### Which of the crystals that contain gadolinium has the desired net spin moment per atom?

Our goal is a net spin moment per atom of 3.5 μB, within 0.1 μB, and the candidates are 11 crystals that contain gadolinium. Each is calculated separately with PBEsol using VASP. The table below lists, for each candidate, the volume per atom obtained in earlier calculations.

| candidate | volume per atom (Å³) |
|---|---|
| GdCoAgB2 (I-4m2) | 12.524 |
| Gd2AsO2 (I4/mmm) | 18.220 |
| Gd2TiAlO6 (P4/mmm) | 10.870 |
| GdP (rock salt) | 22.587 |
| Gd2C (R-3m) | 22.685 |
| GdZnSi (P-6m2) | 19.417 |
| GdInFeO4 (I4mm) | 12.215 |
| GdC2 (I4/mmm) | 13.957 |
| GdNi2Si2 (I4/mmm) | 14.735 |
| GdScSi4 (I-4m2) | 17.880 |
| KGdTe2 (R-3m) | 34.954 |

Earlier results for crystals that contain gadolinium show that those with a larger volume per atom mostly have a larger net spin moment per atom as well. This trend guides the choice of which candidate to try next.

The search begins with GdInFeO4, which yields 1.4 μB.

Because the last value is too low, the next candidate should have a larger volume per atom. Gd2C, at 22.685 Å³, is chosen and yields 5.1 μB.

If the last two results are joined by a straight line, the target falls at a volume per atom of about 18.157 Å³. The nearest candidate still available is Gd2AsO2, at 18.220 Å³, with a result of 2.8 μB.

A linear estimate from the last two results places the target at a volume per atom of roughly 19.579 Å³. Among those left, GdZnSi, with 19.417 Å³, is nearest, and its result is 2.4 μB.

The result for GdZnSi moved away from the target, against the rule of thumb, so the volume per atom is clearly not all that counts. The search continues nonetheless. Since the value lies below the target, we turn to a crystal with a larger volume per atom, namely GdP with 22.587 Å³, and obtain 3.5 μB.

This is within the tolerance around the target of 3.5 μB, so the crystal sought has been found.